For InSe (R3m), the aim is a minimum direct gap of 0.948 eV, within 0.010 eV, and the quantity to be varied is the pressure. The calculations were carried out at the r2SCAN+rVV10 level in VASP. Structural relaxation had been carried out in advance with r2SCAN+D3(BJ). Calculations are, however, available only at 0, 2, 4 and 6 GPa, so the answer must be drawn from these settings alone.

The first run, at 0 GPa, gives 0.789 eV.

4 GPa is taken next, because the first run, made at the outermost setting, returned a value that was too low and so left only one direction open. The value at 4 GPa is 0.944 eV.

With the target met to within the tolerance, nothing further is required.